Calculations with HSE06@PBE, performed in GPAW 26.7.0, are used to find the biaxial strain in the (001) plane that brings the minimum direct gap of SiGeO4 (Cmmm) to 5.2 eV within 0.1 eV. All calculations were performed on structures previously relaxed with PBEsol. Only the settings -1, 0, +1 and +2 % could be sampled in the runs.

A first run at 0 % gives 5.0 eV. With the value too low and the direction of change not yet known, a second setting, −1 %, is tried. This gives 5.2 eV. The result therefore agrees with the target of 5.2 eV within the tolerance, so no further runs were made. In total, two runs were required.